Calculations with LDA in CP2K were used to locate the biaxial strain in the (10-10) plane at which the maximum zone-centre phonon frequency without LO shift of Si (P6_3/mmc) came to 512.8 cm⁻¹, within 0.7 cm⁻¹. Only the settings -1, -0.5, 0, +0.5 and +1 % were available for the calculations.

The search began at 0 %, which gave 514.7 cm⁻¹. As the value lay above the target and its dependence on the setting was not yet known, a second point at -0.5 % was calculated. It gave 519.4 cm⁻¹. Since the last change led away from the target, we reversed the direction to +1 % and obtained 508.6 cm⁻¹. A straight line through the last two runs reached the target at about +0.42 %. The nearest available setting, +0.5 %, gave 511.0 cm⁻¹. The search ended without a match. The neighbouring settings 0 % and +0.5 % bracketed the target of 512.8 cm⁻¹, yet both results were outside the tolerance. +0.5 % came closest, at 511.0 cm⁻¹, and a straight line between the two results reached the target at roughly +0.26 %.